# Finding a target minimum optical phonon frequency among crystals of three elements

Among 11 crystals of three elements, we want one whose minimum optical phonon frequency is 64.39 cm⁻¹, within 5.00 cm⁻¹. The minimum optical phonon frequency comes from PBE calculations in VASP 6.6.1, one crystal at a time. Earlier calculations provide one more number per candidate, the bulk modulus. See the table.

```
candidate         bulk modulus (GPa)
ZrWC2 (Pmm2)                   256.5
YGaO3 (P6_3/mmc)               159.5
GeSiC2 (P-4m2)                 192.2
Si4SnC5 (P3m1)                 187.7
Al2CoRh (P4/mmm)               186.3
NaCuHg (P-6m2)                  27.7
CdPbAs2 (P-4m2)                 42.3
Al3Sb2As (Imm2)                 54.3
MgPb3Se4 (R-3m)                 49.9
Hf5C2N3 (R-3m)                 256.0
Li6MoO6 (R-3)                   90.1
```

We use a trend from earlier results. In crystals of three elements, a higher bulk modulus usually comes with a higher minimum optical phonon frequency.

1. We start with Li6MoO6. Its minimum optical phonon frequency comes out as 161.55 cm⁻¹.
2. The result is too high. Next comes a crystal with a lower bulk modulus. We take NaCuHg (27.7 GPa) and get 60.78 cm⁻¹.

The search ends here, after two runs. This is the crystal we looked for.